The runs below search for the biaxial strain in the (001) plane that gives Li9BiSb2 (Immm) a minimum optical phonon frequency of 45.39 cm⁻¹, allowing 0.50 cm⁻¹ either way. They were done with PBEsol in the unnamed code. Within this data set, results can only be looked up at -1.5, -0.75, 0, +0.75 and +1.5 %.

At +0.75 %, the first calculation gives 40.67 cm⁻¹.

The result lies below the target. To learn which way to go, a second run is made at 0 %, giving 43.22 cm⁻¹.

A straight line through the last two runs reaches the target at about -0.64 %. The nearest available setting is -0.75 %, which gives 45.46 cm⁻¹.

The result is within the tolerance, so the search stops here.